**ZrC (rock salt): setting the density by share of Zr replaced by Nb**

Target: a density of 7.36 g/cm³ ± 0.06 g/cm³ for ZrC (rock salt), by adjusting the share of Zr replaced by Nb. Calculations: PBEsol, VASP 6.6.1. Runs are restricted to 0, 25, 50, 75 and 100 %, and no other settings can be requested.

Starting at 0 %, the result is 6.73 g/cm³. Since the first run already sat at the end of the range and fell short of the target, only settings on one side are left. Next is 25 %: 7.02 g/cm³. A straight line through the two latest runs hits the target near 54 %, so the next run is at 50 %. It gives 7.32 g/cm³. This is within the tolerance, so the search ends.